Working out the biaxial strain in the (010) plane needed for a given minimum optical phonon frequency in LiGaMo2O8 (P-1)

We wanted to find the biaxial strain in the (010) plane at which LiGaMo2O8 (P-1) had a minimum optical phonon frequency of 77.0 cm⁻¹, give or take 0.5 cm⁻¹. For that we ran r2SCAN in the unnamed plane-wave code. Only the settings -3.6, -2.4, -1.2 and 0 % are admissible for the calculations.

To begin with we ran at 0 %, and the result was 70.7 cm⁻¹. That first run, at the outermost setting, gave a value that was too low. Nothing lay past it, so we went the other way to -1.2 %, and the result was 73.5 cm⁻¹. Going by a straight line through the two latest results, the target sat at roughly -2.7 %. The closest setting on offer was -2.4 %, which came out at 77.0 cm⁻¹. That was within the tolerance, so we stopped there.